Finding the biaxial strain in the (0001) plane that gives ZnCdTeSe (P3m1) a chosen mean nearest-neighbour distance

Here we look for the biaxial strain in the (0001) plane at which the mean nearest-neighbour distance of ZnCdTeSe (P3m1) equals 2.636 Å, within 0.001 Å, based on PET-OMat-S calculations in UPET 0.3.1. Runs are available only at the following settings: -1, -0.5, 0, +0.5 and +1 %.

The search starts at 0 %, which gives 2.642 Å.

At this point the value is too high. We know that stretching a crystal usually moves its atoms apart. Following that, the next choice is -1 %, and the result is 2.631 Å.

From a straight line through the two latest results, the target should be reached at roughly -0.55 %. At -0.5 %, the nearest setting available, the result is 2.636 Å.

That is within the tolerance of the target, so the search ends after three runs in total.